At which thickness of a film with (11-20) faces does the mean nearest-neighbour distance of VMoN2 (P-6m2) reach 2.0148 Å, within 0.0020 Å? We answer this with PBEsol calculations in the unnamed code. Runs can be performed at 4.2, 5.6, 7 and 8.4 Å, but not at any intermediate setting.

The first calculation, at 8.4 Å, yields 2.0204 Å. Starting from an extreme setting, the first result came out too high. This leaves the settings on one side only, and the next run, with 5.6 Å, yields 1.9871 Å. With the target between the values at 5.6 Å and 8.4 Å, we run at 7 Å and get 2.0139 Å. The target is met at 7 Å, with 2.0139 Å, after three runs.